## Searching among crystals of the NiAs type for a particular bulk modulus

Among 12 crystals of the NiAs type, I looked for a bulk modulus of 188.3 GPa to within 6.0 GPa, calculating one candidate at a time with r2SCAN in VASP 6.6.1. Before choosing, it helps to look at the formation energy of the candidates, which earlier calculations have already supplied. The table below gathers them.

| candidate | formation energy (eV/atom) |
|---|---|
| MoP | -0.6384 |
| PtSb | -0.4407 |
| PdGe | -0.3283 |
| PaN | -1.3266 |
| InAu | -0.2804 |
| HfSe | -1.2053 |
| GeSn | 0.3049 |
| NbSe | -0.6636 |
| TiSi | -0.4875 |
| NbS | -1.0789 |
| AlN | -1.3553 |
| GaAs | -0.0046 |

Earlier results for crystals of the NiAs type show that those with a higher formation energy mostly have a lower bulk modulus, and I used this to guide my choice.

The first candidate is GeSn, and its bulk modulus comes out as 57.4 GPa. The value is too low, so the next candidate has a lower formation energy: NbSe, at -0.6636 eV/atom, giving 155.8 GPa. A straight line through the last two results puts the target at a formation energy of about -0.9835 eV/atom. Of the remaining candidates, NbS comes nearest (-1.0789 eV/atom), and it gives 187.5 GPa. That value is what I was looking for, so the search ends with this crystal.